# Tuning the density of AlN (wurtzite) by biaxial strain in the (11-20) plane

Using VASP 6.6.1 with PBEsol, runs at several values of the biaxial strain in the (11-20) plane are made until the density of AlN (wurtzite) is within 0.005 g/cm³ of 3.256 g/cm³. Runs are available only at the following settings: -2.25, -1.5, -0.75 and 0 %.

At −1.5 %, the starting point, the result is 3.318 g/cm³.

At this point the value is too high. We know that stretching a crystal usually lowers its density. Following that, the next choice is 0 %, and the result is 3.253 g/cm³.

That is within the tolerance, so the search ends here.